I looked for the biaxial strain in the (001) plane at which the volume per atom of MgMnSe2 (Cm) reaches 25.46 Å³, within 0.01 Å³, by calculating it with PET-OMat-S+D3(BJ) in UPET. Only 0, +0.5, +1 and +1.5 % can be used as settings.

Starting at 0 %, I obtain 25.22 Å³.

The value so far is too low. Since stretching a crystal usually gives it more volume, I moved to +1 %, which gave 25.39 Å³.

A straight line through the last two runs reaches the target at about +1.41 %. The nearest available setting is +1.5 %, which gives 25.47 Å³.

The value is within the tolerance, so the search was complete after three runs.